Search over biaxial strain in the (10-10) plane for a set volume per atom of MgZn5O6 (P31m)

The task is to find the biaxial strain in the (10-10) plane for which the volume per atom of MgZn5O6 (P31m) equals 11.612 Å³, allowing 0.010 Å³. Runs are done with rigid-ion Morse in LAMMPS 22 Jul 2025. Calculations are limited to the settings -1, 0, +1 and +2 %.

First run at 0 %: 11.703 Å³.

As the value is too high and stretching a crystal usually gives it more volume, the search moves to −1 %. This gives 11.616 Å³.

That meets the target of 11.612 Å³ within tolerance. No further runs needed.